# Finding a crystal with a chosen minimum direct gap among crystals of space group Cm

We search 14 crystals of space group Cm for one with a minimum direct gap of 0.865 eV, allowing 0.100 eV either way. Each candidate is calculated on its own, with PBE in VASP. Here is the mean atomic mass of each candidate, which is already known:

| candidate | mean atomic mass (u) |
|---|---|
| ZnBe3TeSe2S | 51.25 |
| Si2GeC5 | 23.61 |
| In8AsP7 | 75.64 |
| MgZnS2 | 38.45 |
| Al3Ga3Sb2As4 | 69.44 |
| SiGe2PbS5 | 60.09 |
| Y2GaInN4 | 52.30 |
| Al3B3Bi2SbAs3 | 73.16 |
| Zn2CdHgS4 | 71.50 |
| TaBi2PO8 | 63.16 |
| Li2TaNbO6 | 38.37 |
| Sc2ZrSiO7 | 29.20 |
| AlGa4InN6 | 42.06 |
| YAl4GaN6 | 29.22 |

To choose well, we use what earlier results show for crystals of space group Cm, namely that a higher mean atomic mass mostly comes with a smaller minimum direct gap. We begin with Li2TaNbO6, and the result is 3.293 eV. The value is above the target. We move to a higher mean atomic mass and pick Zn2CdHgS4, with 71.50 u, which gives 0.809 eV. This crystal matches the target of 0.865 eV, so we are done after two runs.